# The maximum atomic spin moment of Sr2FeO3F (P4/nmm) as a function of biaxial strain in the (001) plane: work so far

The question for Sr2FeO3F (P4/nmm) is at which biaxial strain in the (001) plane its maximum atomic spin moment reaches 3.673 μB, within 0.008 μB. We answer it with PBE calculations in SIESTA. The calculations can be done at -0.5, 0, +0.5 and +1 % and at no other settings.

The search begins at 0 %, with a result of 3.621 μB. This is too low. A single run says nothing about which way the value moves, so we tried -0.5 % as well and got 3.602 μB. A straight line through the last two runs reaches the target at about +1.37 %. The nearest setting available is +1 %, and it gives 3.688 μB. The target lies between the results at 0 % and +1 %, so the next run is at +0.5 %, between the two. It gives 3.649 μB. The target of 3.673 μB lies between the results for +0.5 % and +1 %, which are neighbouring settings, but neither result falls within the tolerance. The closest is +1 %, at 3.688 μB. A straight line between the two results reaches the target at about +0.81 %.